## AlGa3P2N2 (Cmm2): density controlled by biaxial strain in the (001) plane

For AlGa3P2N2 (Cmm2), the biaxial strain in the (001) plane is sought at which the density equals 4.35 g/cm³ within 0.01 g/cm³. All runs use PBEsol in VASP. Runs exist for 0, +1.2, +2.4 and +3.6 % only.

A first calculation at +3.6 % returns 4.31 g/cm³.

So far the result is too low, and stretching a crystal usually lowers its density. The search therefore moves to +2.4 %, which gives 4.35 g/cm³.

Here the result is close enough to 4.35 g/cm³ to fall within the tolerance, which ends the search.